The density of AlGaCO (P3m1) as a function of pressure

The task is to find the pressure at which AlGaCO (P3m1) has a density of 4.63 g/cm³, to within 0.03 g/cm³. The calculations use RPBE in SIESTA 5.4.2. Only the settings 0, 5, 10, 15 and 20 GPa are available for runs.

We start at 0 GPa and obtain 4.08 g/cm³. The value so far is too low. Since pressure raises the density, the next run uses 5 GPa. It gives 4.23 g/cm³. The linear estimate from the last two runs is about 18.3 GPa. We use the closest setting, 20 GPa, and get 4.62 g/cm³. This falls within the tolerance. The search is complete after three runs.